We looked for a crystal with a formation energy of -0.4870 eV/atom, give or take 0.1000 eV/atom, among 11 crystals of space group P1. Candidates were calculated one by one with PBE in the unnamed code.

The table below lists the volume per atom of each candidate, as found in earlier calculations.

| candidate | volume per atom (Å³) |
|---|---|
| Sn4S7O | 21.66 |
| Ti3WO8 | 10.10 |
| Al3Ga2CuO8 | 10.31 |
| Na3LiFe4S8 | 22.29 |
| In7Sb3As3P | 31.89 |
| Zr3WO8 | 11.64 |
| HfSn3TeSe2S5 | 26.55 |
| Hf3WO8 | 11.52 |
| Sn4S3O5 | 16.45 |
| SiGe4SnN8 | 11.91 |
| Al2Ga3InP6 | 21.71 |

In earlier results for crystals of space group P1, the ones with a larger volume per atom have mostly had a higher formation energy too. We use this to pick the next candidate. Starting with Na3LiFe4S8, we get -0.7192 eV/atom. Too low. We move to a larger volume per atom and try HfSn3TeSe2S5 (26.55 Å³), which gives -0.5522 eV/atom. So this is the crystal we were looking for.